The search covers 10 crystals that contain oxygen. Target: a band gap of 3.274 eV, tolerance 0.100 eV. Each candidate is calculated separately with PBE+D3(BJ) in CP2K.

Candidate mean nearest-neighbour distances from earlier calculations are tabulated below.

```
candidate	structure	mean nearest-neighbour distance (Å)
CaCuSnO4	I4mm	2.0732
CaCO3	R-3c	1.5120
GeSnCO	R3m	2.1010
SnO	P4/nmm	2.2696
Bi4S3O3	C2	2.4216
InAuO2	P4mm	2.2248
InCuO	C2/c	2.0197
Cu4SO	P-43m	1.9039
As2O3	Fdd2	1.8272
AlGaCu2O4	P-3m1	1.8981
```

Earlier results for crystals that contain oxygen show that a larger mean nearest-neighbour distance mostly goes with a smaller band gap. This guides the choice among crystals that contain oxygen.

1. Candidate 1: CaCO3. Result: 5.074 eV.
2. Since the value exceeds the target, AlGaCu2O4 is chosen next for its larger mean nearest-neighbour distance of 1.8981 Å. Result: 1.054 eV.
3. Since the value falls short of the target, As2O3 is chosen next for its smaller mean nearest-neighbour distance of 1.8272 Å. Result: 3.240 eV.

This crystal meets the target of 3.274 eV within tolerance. The search ends after three runs.